Which of 15 crystals that contain gallium reaches an elastic constant C12 of 130.7 GPa? A deviation of up to 4.0 GPa is accepted. The candidates are calculated one after the other, using PBE in VASP 6.6.1. Known values of the formation energy from earlier calculations are listed for all candidates.

| candidate | formation energy (eV/atom) |
|---|---|
| AlGa3InSb5 (R3m) | -0.14 |
| Al2GaSb3 (P3m1) | -0.16 |
| GaIn3As4 (P-43m) | -0.25 |
| GaAlN2 (R3m) | -0.92 |
| Al4GaP5 (I-4) | -0.59 |
| ScGa2BiO6 (R3) | -2.03 |
| Sc3GaN4 (Pm-3m) | -1.38 |
| YGa3 (Cu3Au type) | -0.53 |
| ScGaIn2O6 (P-6m2) | -2.10 |
| Li2GaPt (F-43m) | -0.66 |
| Al2GaInP4 (P-4m2) | -0.46 |
| Ga4SbAs2P (P-42m) | -0.28 |
| Y3GaN4 (P-43m) | -1.10 |
| Sc4GaIn (P-6m2) | -0.41 |
| ScGa2InO6 (P-3m1) | -2.20 |

Among crystals that contain gallium, a higher formation energy mostly goes with a lower elastic constant C12. Earlier results show this. The search uses it as a guide.

The first candidate is YGa3. Its elastic constant C12 comes out as 42.4 GPa. The last result is too low. A crystal with a lower formation energy is next. This is ScGa2BiO6, with a formation energy of -2.03 eV/atom. It gives 130.4 GPa. The condition is fulfilled by this crystal. No further candidates are examined.